The pressure at which the mean nearest-neighbour distance of HfTiN2 (P4/mmm) reaches 2.1790 Å, within 0.0007 Å, is sought. It is determined by calculations with PBEsol in SIESTA. No settings other than 0, 2, 4 and 6 GPa are available for runs.

A first calculation is made at 0 GPa, with the result 2.1883 Å.

So far the value is too high. It is known that pressure usually brings the atoms closer together, and the search is therefore moved to 4 GPa, where 2.1791 Å results.

The tolerance is met, and no further runs are needed. In all, two runs were made.